Tuning the band gap of LiPbIO (C2/m) by thickness of a film with (010) faces

The task is to locate the thickness of a film with (010) faces at which LiPbIO (C2/m) reaches a band gap of 2.838 eV, with a tolerance of 0.020 eV. Calculations were done with PBE in Quantum ESPRESSO 7.5. Runs are available only at 4.1, 6.1, 8.1 and 10.1 Å.

At 4.1 Å, the starting point, the result is 3.078 eV. Run one was made at the end of the range and returned too high a value. That leaves settings on one side only. 8.1 Å comes next and gives 2.703 eV.

The target lies between the results at 4.1 Å and 8.1 Å, so 6.1 Å, between the two, is next. It gives 2.837 eV. Since this is within tolerance, the search ends after three runs.